We have 12 crystals that contain selenium and want one with a Debye temperature of 296 K, allowing 10 K. Calculations with MACE-MPA-0 in MACE 0.3.16 are made for one candidate at a time. Earlier calculations give the following values of mean nearest-neighbour distance for the candidates.

| candidate | structure | mean nearest-neighbour distance (Å) |
|---|---|---|
| Zn5Te2SeS2 | R3m | 2.466 |
| HgSe | zinc blende | 2.724 |
| Mg4ZnHg3Te6Se2 | Cm | 2.715 |
| Mg7ZnSe8 | Cmmm | 2.732 |
| ZnAlSeN | R3m | 2.097 |
| SrHfSe3 | cubic perovskite | 2.813 |
| Zn2TeSe | R3m | 2.540 |
| Ca4SeS3O12 | Pm | 1.753 |
| Ge5Se3S2 | C2/m | 2.756 |
| Cd4TeSeS2 | C2/m | 2.765 |
| Cs4SeS | R-3m | 3.591 |
| CaTiSeO2 | P3m1 | 2.173 |

We let earlier results for crystals that contain selenium guide the choice. In those, a larger mean nearest-neighbour distance mostly came with a lower Debye temperature.

1. Starting with Mg7ZnSe8, we obtain 364 K.
2. This is too high, so we turn to a crystal with a larger mean nearest-neighbour distance: SrHfSe3, whose mean nearest-neighbour distance is 2.813 Å. It gives 232 K.
3. The value lies below the target. Moving to a smaller mean nearest-neighbour distance, we calculate Ge5Se3S2, whose mean nearest-neighbour distance is 2.756 Å, and get 300 K.

This is the crystal we were looking for, and the search ends here after three runs.